Among 12 films with (11-20) faces, we look for an ionisation energy of 11.08 eV, with a tolerance of 0.06 eV. The ionisation energy is calculated with HSE03 in VASP 6.6.1, one crystal after another. The crystal structures were relaxed beforehand with PBE. The table below lists the band gap of each candidate, taken from earlier calculations.

| candidate | crystal structure | film | band gap (eV) |
|---|---|---|---|
| AlInP2(11-20) | – | 8 Å, P at the surface | 1.995 |
| In2PN(11-20) | P3m1 | 3.9 Å | 2.209 |
| MgSnN2(11-20) | P3m1 | 3.5 Å | 2.084 |
| B2SbP(11-20) | P3m1 | 6.9 Å | 1.003 |
| In2AsP(11-20) | P3m1 | 8.6 Å | 1.694 |
| AlBSbAs(11-20) | R3m | 7.8 Å | 1.092 |
| AlN(11-20) | wurtzite | 9.4 Å | 3.948 |
| SnPbSe2(11-20) | R-3m | 4.3 Å | 1.663 |
| RbAsF6(11-20) | R-3 | 7.8 Å | 7.249 |
| Al2In2P3N(11-20) | – | 8 Å, N at the surface | 1.377 |
| SnPbSeS(11-20) | R3m | 6.4 Å | 0.691 |
| BaCeO2F2(11-20) | R3m | 4.1 Å | 3.614 |

In earlier results for films with (11-20) faces, a larger band gap usually came with a higher ionisation energy. The search makes use of this.

We start with B2SbP(11-20), which gives 5.08 eV.

We need a higher value, so we choose RbAsF6(11-20) with its larger band gap of 7.249 eV. It gives 11.09 eV.

This crystal meets the target of 11.08 eV, so the search stops after two runs.